Target band gap in crystals of four elements

We search 9 crystals of four elements for a band gap of 1.554 eV, within 0.200 eV. One candidate is calculated at a time, with PBE0@PBE in GPAW 26.7.0. Structure relaxation was done with r2SCAN prior to the calculations listed here.

The table lists the mean atomic mass of each candidate. These values are already known.

```
candidate,mean atomic mass (u)
Rb2KInF6 (Fm-3m),43.9
LaCN2Cl (P2_1/m),42.9
Mg3Zn3Cd2Se8 (Cmm2),70.4
LaYMgO4 (Aem2),45.2
SrZr2PbO6 (Cmmm),57.3
Ca6P3Br2Cl (P31m),44.1
Ag6SbPTe6 (R3m),111.8
Al2GaInN4 (Cm),36.8
AgHgAsTe3 (Cc),127.7
```

Earlier results for crystals of four elements show that those with a higher mean atomic mass mostly have a smaller band gap. This guides the choice.

Candidate 1 is LaCN2Cl, with a result of 6.171 eV.

Too high. We pick a candidate with a higher mean atomic mass, Ag6SbPTe6 (111.8 u). The result is 1.608 eV.

This is the one that was looked for. The search stops after two runs.